Target for KCl (rock salt): density of 2.98 g/cm³, tolerance 0.05 g/cm³. The setting varied is share of Cl replaced by I. Calculations use r2SCAN in VASP. The available settings are 0, 25, 50, 75 and 100 %, and no others can be run.

The starting run, at 50 %, yields 2.58 g/cm³. The value is below target. To find the direction, a second run at 100 % gives 3.09 g/cm³. Next setting 75 %, between 50 % and 100 %. Result: 2.84 g/cm³. 75 % and 100 % are adjacent settings whose results enclose 2.98 g/cm³. Neither is within tolerance, so the search stops without a match. 100 % is nearer, at 3.09 g/cm³. By linear interpolation the target would be reached at about 89 %.